Let's find which biaxial strain in the (001) plane brings the mean nearest-neighbour distance of ZnGeN2 (Pna2_1) to 1.8932 Å, within 0.0008 Å. The calculations use PET-MAD-S 1.6 in UPET. We can only run the calculation at a fixed set of settings, namely -0.5, 0, +0.5 and +1 %.

Starting at +1 %, the result is 1.9081 Å.
The value so far is too high. We know that stretching a crystal usually moves its atoms apart, so the next setting should lie on the side that corrects this. That points to +0.5 %, which gives 1.9029 Å.
A linear estimate from the last two points puts the target near −0.43 %. So we go to −0.5 %, the closest available setting, and get 1.8929 Å.
This is close enough to the target of 1.8932 Å, and we can stop.